The density of MgTe (wurtzite) should reach 3.66 g/cm³ within 0.01 g/cm³. The biaxial strain in the (11-20) plane is varied to find the point. Method: PBE, program: SIESTA 5.4.2. The available settings are -2, -1, 0, +1 and +2 %. No others can be run.

Run 1, at 0 %: 3.59 g/cm³. Current value: too low. Since stretching a crystal usually lowers its density, the search moves toward -1 %. The run at -1 % gives 3.63 g/cm³. A straight line through the last two runs reaches the target at about -1.8 %. The nearest available setting is -2 %. It gives 3.66 g/cm³. This is close enough. The search is complete after three runs.